### Search for a given entropy at 298 K among crystals of three elements

Which of 8 crystals of three elements has an entropy at 298 K of 34.8 J/(K·mol of atoms), within 0.8 J/(K·mol of atoms)? Candidates are calculated one after another with LDA in Quantum ESPRESSO.

From earlier calculations, the volume per atom of every candidate is already known:

<table>
<tr><th>candidate</th><th>structure</th><th>volume per atom (Å³)</th></tr>
<tr><td>LiAlGe</td><td>half-Heusler</td><td>16.99</td></tr>
<tr><td>LiAlSi</td><td>half-Heusler</td><td>16.61</td></tr>
<tr><td>Sr4TeS3</td><td>Pm-3m</td><td>28.20</td></tr>
<tr><td>CaCN2</td><td>R-3m</td><td>13.69</td></tr>
<tr><td>Ba2TeSe</td><td>P4/mmm</td><td>37.57</td></tr>
<tr><td>AlInAs2</td><td>P-4m2</td><td>24.70</td></tr>
<tr><td>MgCdO2</td><td>P4/mmm</td><td>11.20</td></tr>
<tr><td>ZrSiO4</td><td>I4_1/amd</td><td>10.67</td></tr>
</table>

In earlier results for crystals of three elements, crystals whose volume per atom is larger mostly had a higher entropy at 298 K. The search follows this rule within the family.

Starting with LiAlSi gives 20.0 J/(K·mol of atoms). Since the result falls short of the target, Sr4TeS3 follows, its volume per atom being larger at 28.20 Å³. The result is 37.3 J/(K·mol of atoms). From a linear estimate the target lies near a volume per atom of 26.53 Å³. Among the candidates left, AlInAs2 at 24.70 Å³ is closest. It returns 32.8 J/(K·mol of atoms). For a target of 34.8 J/(K·mol of atoms), the results and the search rule narrow the volume per atom to the range from 24.70 Å³ to 28.20 Å³. No remaining candidate lies in that range. The nearest value found belongs to AlInAs2: 32.8 J/(K·mol of atoms).